## The biaxial strain in the (001) plane at which HfTiO4 (P2_12_12) reaches the target effective hole mass

The task is to determine the biaxial strain in the (001) plane that brings the effective hole mass of HfTiO4 (P2_12_12) to 1.203 mₑ ± 0.004 mₑ, by calculations with PBE in VASP 6.6.1. No setting other than -3, -2, -1 and 0 % is available for a run.

Starting at 0 %, the calculation returns 2.101 mₑ.

A value too high at the extreme setting leaves settings on one side only. Of these, -1 % comes next. Its result is 1.269 mₑ.

The target has not yet been reached in this direction, so -2 %, further along, is tried next and gives 1.211 mₑ.

The last step went the right way but not far enough. The next run, at -3 %, gives 1.201 mₑ.

This meets the tolerance. The search is complete.

An interpolation between the runs places the exact value of 1.203 mₑ near -2.80 %.